The question here is which of 10 films that contain copper has a work function of 4.775 eV, within 0.030 eV. We calculate the work function for one candidate at a time with LDA in CP2K 2026.2. Earlier calculations give the mean nearest-neighbour distance for each candidate:

| candidate | crystal structure | film | mean nearest-neighbour distance (Å) |
|---|---|---|---|
| NiCuSb2(11-20) | P-3m1 | 14.2 Å | 2.509 |
| LaGa3Cu(100) | I4mm | 6.4 Å | 2.572 |
| AlCu(11-20) | R-3m | 9.6 Å | 2.504 |
| LaAl3Cu(100) | – | 8 Å, Cu at the surface | 2.580 |
| Ni2Cu3(001) | C2/m | 7.9 Å | 2.380 |
| La2Al6CoCu(100) | – | 8 Å, Co at the surface | 2.527 |
| Ni3CuSiSn(001) | – | 13 Å, Si at the surface | 2.367 |
| La2Al6NiCu(100) | – | 8 Å, Ni at the surface | 2.537 |
| ZnNi2Cu(110) | Heusler | 8.0 Å | 2.393 |
| Al2NiCu(110) | P4/mmm | 8.2 Å | 2.427 |

Among films that contain copper, a larger mean nearest-neighbour distance has mostly gone together with a smaller work function in earlier results, which helps guide the choice here. First up is Ni2Cu3(001), with a work function of 4.836 eV. The result is above the target, so we move to a larger mean nearest-neighbour distance and try ZnNi2Cu(110), at 2.393 Å. It gives 5.104 eV. For ZnNi2Cu(110), the value went the wrong way despite the rule of thumb. Clearly the mean nearest-neighbour distance does not tell the whole story, but we keep going. To bring the value down, we choose a crystal with a larger mean nearest-neighbour distance, namely Al2NiCu(110) (2.427 Å). The result is 4.862 eV. That is too high. The next candidate, NiCuSb2(11-20), has a larger mean nearest-neighbour distance (2.509 Å) and gives 4.792 eV. So this crystal matches within the tolerance, and the search stops here.